For Ta2O5 (Pmmn), we look for the biaxial strain in the (100) plane that brings the density to 7.50 g/cm³, within 0.02 g/cm³. Each setting is calculated with PET-MAD-S 1.6, using UPET 0.3.1. The calculations are limited to -2, -1, 0, +1 and +2 %, and no other settings are possible.

A first calculation at -1 % gives 7.69 g/cm³. So far the result is too high. From physics we know that stretching a crystal usually lowers its density. Following that, the next run is at 0 %, which gives 7.59 g/cm³.

The linear estimate from the last two runs is about +0.9 %. The nearest setting that can be used is +1 %. It gives 7.50 g/cm³. The result falls within the tolerance. No further runs are needed.